### Search of crystals that contain gallium for a specified value of Debye temperature

The aim is to identify which of 10 crystals that contain gallium has a Debye temperature of 360 K, within 9 K. The Debye temperature is calculated for one candidate at a time, using PBEsol in the unnamed code.

Values of the volume per atom from earlier calculations are available for each candidate and are shown in the table below.

| candidate | structure | volume per atom (Å³) |
|---|---|---|
| Ga3In2Sb5 | I-4m2 | 30.91 |
| NbGaRhRu | P4mm | 14.44 |
| Al5GaP3N3 | P3m1 | 14.91 |
| AlGa2AsP2 | Imm2 | 21.01 |
| Ga2Ni9Ge | P-3m1 | 10.98 |
| Al4Ga2Sb3P3 | Pm | 24.38 |
| AlGa3In2N6 | P1 | 12.41 |
| GaAlN2 | P3m1 | 10.93 |
| Lu5Y2GaN8 | P4/mmm | 13.03 |
| SrGa2Ge2O8 | P-3 | 15.17 |

In earlier results for crystals that contain gallium, those with a larger volume per atom have mostly shown a lower Debye temperature. The search makes use of this relation when selecting candidates. Ga2Ni9Ge is taken as the first candidate. The calculated Debye temperature is 463 K. This is too high, so a crystal with a larger volume per atom is chosen next: SrGa2Ge2O8, with a volume per atom of 15.17 Å³. It gives 359 K. This is the crystal that was sought, and the search concludes here.